**The maximum zone-centre phonon frequency without LO shift across crystals of three elements and how to locate a target value**

The task is to find, among 9 crystals of three elements, one whose maximum zone-centre phonon frequency without LO shift is 949 cm⁻¹ to within 20 cm⁻¹. Each candidate is calculated in turn with WC in SIESTA 5.4.2. For each candidate, the bulk modulus is known from previous calculations. We list these values first.

\begin{tabular}{lr}
\hline
candidate & bulk modulus (GPa) \\
\hline
HfWO5 (Pmma) & 208.92 \\
CuAsS2 (P3m1) & 91.10 \\
MgZnO2 (Pmn2\_1) & 109.63 \\
Na3BrCl2 (Immm) & 23.15 \\
Zn3CdO4 (Amm2) & 137.78 \\
RbTlTe2 (P6\_3/mmc) & 26.64 \\
TiCuO2 (R-3m) & 169.66 \\
Hg2SeS (R-3m) & 87.58 \\
ScGaO3 (R-3c) & 161.26 \\
\hline
\end{tabular}

We can use what is known about crystals of three elements. In earlier results, those with a higher bulk modulus mostly had a higher maximum zone-centre phonon frequency without LO shift, and we choose the next candidate accordingly.

Our first calculation is for Na3BrCl2, with a result of 197 cm⁻¹.

That is too low, so we turn to a crystal with a higher bulk modulus: HfWO5, with 208.92 GPa. It gives 962 cm⁻¹.

This result agrees with 949 cm⁻¹ within the tolerance, and the search ends with this crystal after two runs.